The question is at which share of S replaced by Se the lattice parameter a of GaS (single layer) reaches 3.5828 Å, within 0.0090 Å. I answered it with PET-MAD-S 1.6 calculations in UPET 0.3.1. Runs are restricted to the following settings: 0, 12.5, 62.5, 75 and 100 %.

The first run is at 75 % and gives 3.7210 Å. The result lies above the target, so a second point is needed to find the direction. At 12.5 % the value is 3.6089 Å. The last step helped but did not go far enough. At 0 %, further in the same direction, the result is 3.5875 Å. That is within the tolerance, so the search stops here.